**Selecting among crystals of three elements by their bulk modulus**

The question addressed here is which of 8 crystals of three elements reaches a bulk modulus of 81 GPa, allowing a deviation of 2 GPa. Candidates were calculated singly with r2SCAN+rVV10 in the unnamed code. The volume per atom of each candidate is known from earlier calculations and is listed in the table below.

| candidate | volume per atom (Å³) |
|---|---|
| WMoO6 (Pmn2_1) | 12.29 |
| CdPbI4 (R-3m) | 38.86 |
| Sn2SeS (Pmc2_1) | 25.95 |
| ZrSi3O8 (Cmmm) | 8.96 |
| GaInAs2 (R3m) | 25.30 |
| SrSeO3 (P2_1/m) | 14.98 |
| GePb3Se4 (C2/m) | 30.05 |
| CdSO4 (Pmn2_1) | 11.98 |

Earlier results for crystals of three elements show that those with a larger volume per atom mostly have a lower bulk modulus. This tendency guides the choice of the next candidate. The first candidate is SrSeO3, whose bulk modulus comes out as 63 GPa. To raise the result, a candidate with a smaller volume per atom is needed. WMoO6, at 12.29 Å³, gives 69 GPa. As the result falls short of the target, the search moves to a smaller volume per atom. The next candidate, CdSO4 (11.98 Å³), yields 80 GPa. The result falls within the tolerance, so this crystal is the one that was looked for, and the search ends after three runs.